### The volume per atom we want: a search through crystals of space group R3m that contain oxygen

Among 10 crystals of space group R3m that contain oxygen, I look for one with a volume per atom of 15.677 Å³, within 0.300 Å³, calculating one candidate at a time with SevenNet-0 in SevenNet.

Each candidate's mean atomic mass, already known beforehand, is in the table below.

```
candidate,mean atomic mass (u)
MgZn4O5,36.6
Zn3GeO4,41.6
MgAlGaO4,26.4
CuSbSeO,70.1
Mg3CdSiSnO8,32.9
CsRbCl2O6,38.5
ScAlMgO4,22.9
BaSnO2F2,54.3
GeSnCO,54.8
BaSrNb6O12,48.7
```

For crystals of space group R3m that contain oxygen, earlier results show the mean atomic mass and the volume per atom mostly rising together. I use this to pick the next candidate.

1. I start with Mg3CdSiSnO8, which gives 11.437 Å³.
2. That is too low, so I take a crystal with a higher mean atomic mass next: BaSrNb6O12, whose mean atomic mass is 48.7 u. It gives 12.722 Å³.
3. The result falls short, so a crystal with a higher mean atomic mass comes next. For GeSnCO (54.8 u) I get 15.500 Å³.

That is within the tolerance, so this is the crystal the search was for.